## Search among crystals of space group Immm for a given minimum direct gap

We seek, among 12 crystals of space group Immm, one whose minimum direct gap is 1.34 eV within 0.10 eV, calculating the minimum direct gap of one candidate at a time with PBE in SIESTA 5.4.2. The volume per atom of each candidate is known from earlier calculations:

| candidate | volume per atom (Å³) |
|---|---|
| YGa2N3 | 11.72 |
| K2MgO2 | 18.86 |
| Zr2HfO6 | 11.19 |
| YIn2N3 | 13.85 |
| Li2TiO3 | 8.83 |
| SiSn3O8 | 11.63 |
| K2ZnO2 | 18.19 |
| YAl2N3 | 10.88 |
| K2PdO2 | 17.85 |
| Si3GeO8 | 8.55 |
| Y2InN3 | 14.37 |
| MgZn2O3 | 10.01 |

Earlier results for crystals of space group Immm show that those with a larger volume per atom mostly have a smaller minimum direct gap. This guides the choice among the candidates.

The first candidate is K2ZnO2. Its minimum direct gap: 0.65 eV.

Too low. Next candidate, smaller in volume per atom: Y2InN3 (14.37 Å³), with 1.41 eV.

This meets the target of 1.34 eV, so the search ends with this crystal.